**Screening crystals of space group R3m that contain oxygen for a target maximum zone-centre phonon frequency without LO shift**

Our question: which of 11 crystals of space group R3m that contain oxygen has a maximum zone-centre phonon frequency without LO shift of 3700.07 cm⁻¹, within 10.00 cm⁻¹? We calculate the maximum zone-centre phonon frequency without LO shift for one candidate at a time, with r2SCAN in the unnamed code. Each candidate's mean nearest-neighbour distance is known from earlier calculations. The table lists them.

<table>
<tr><th>candidate</th><th>mean nearest-neighbour distance (Å)</th></tr>
<tr><td>KLiNb2O6</td><td>1.953</td></tr>
<tr><td>VGa3O7</td><td>1.795</td></tr>
<tr><td>InGaZnO4</td><td>1.981</td></tr>
<tr><td>GaInGeO4</td><td>2.002</td></tr>
<tr><td>LiHO</td><td>1.291</td></tr>
<tr><td>AlGaCO</td><td>1.924</td></tr>
<tr><td>ZnAlInO4</td><td>1.944</td></tr>
<tr><td>In2O3</td><td>2.124</td></tr>
<tr><td>AlInCdO4</td><td>1.993</td></tr>
<tr><td>Zn3AlInO6</td><td>1.950</td></tr>
<tr><td>RbKNb2O6</td><td>2.066</td></tr>
</table>

Among crystals of space group R3m that contain oxygen, a larger mean nearest-neighbour distance mostly goes with a lower maximum zone-centre phonon frequency without LO shift. This guides our choice.

1. Our first calculation is for In2O3. It gives 612.06 cm⁻¹.
2. With the result below the target, the search moved to LiHO, whose mean nearest-neighbour distance is smaller at 1.291 Å, and obtained 3697.68 cm⁻¹.

This is close enough. LiHO, with 3697.68 cm⁻¹, meets the target. We needed two runs.